### Selecting from crystals of space group Cm that contain phosphorus by density

Among 15 crystals of space group Cm that contain phosphorus, the search looks for a density of 4.79 g/cm³, within 0.09 g/cm³. Each candidate receives its own calculation with SevenNet-0 in SevenNet.

The following table lists the mean atomic mass of each candidate, which is already known.

| candidate | mean atomic mass (u) |
|---|---|
| In6SbAs4P | 95.11 |
| TaNbAs2P2 | 80.94 |
| Be4SiGe3As4P4 | 44.10 |
| AlIn3As2P2 | 72.90 |
| Al6SbAs4P | 51.19 |
| AlIn4Sb2P3 | 82.27 |
| Al12Sb2AsP9 | 38.37 |
| Be4Si3GeAs4P4 | 38.53 |
| Al6Ga2SbP7 | 39.99 |
| In4As3P | 89.38 |
| Ga4As3P | 66.83 |
| Al2Ga2InAs2P3 | 55.10 |
| GaAlP2 | 39.66 |
| Al4Ga4P7N | 38.60 |
| Al5InP6 | 36.30 |

Among crystals of space group Cm that contain phosphorus, a higher mean atomic mass mostly goes with a higher density, according to earlier results. The search uses this to choose candidates.

A calculation for Be4Si3GeAs4P4, the first candidate, gives a density of 3.52 g/cm³. That is too low, so the next candidate has a higher mean atomic mass: Al2Ga2InAs2P3, with a mean atomic mass of 55.10 u. It gives 4.01 g/cm³. A straight line through the last two results puts the target at a mean atomic mass of about 81.48 u. Among the remaining candidates, TaNbAs2P2 comes nearest (80.94 u) and gives 7.68 g/cm³. By a linear estimate, the target corresponds to a mean atomic mass of about 60.59 u. Of the candidates left, Ga4As3P with 66.83 u comes closest and returns 4.84 g/cm³. This crystal is the one the search looks for, so the search stops here.